Calculations with PBEsol in VASP 6.6.1 were used to find the pressure at which Zn3CdTe3Se (P3m1) has a density of 6.01 g/cm³, within 0.02 g/cm³. The settings at which runs are possible are limited to 0, 1.5, 3 and 4.5 GPa.

A value of 5.87 g/cm³ was obtained from the first run, at 1.5 GPa.

The run so far gave a value that is too low, and pressure raises the density. This points towards 4.5 GPa, which was run next and gave 6.16 g/cm³.

By a linear estimate through the last two runs, about 2.9 GPa would be needed. At 3 GPa, the nearest setting available, 6.02 g/cm³ was obtained.

The tolerance is met by this value, so the search was concluded.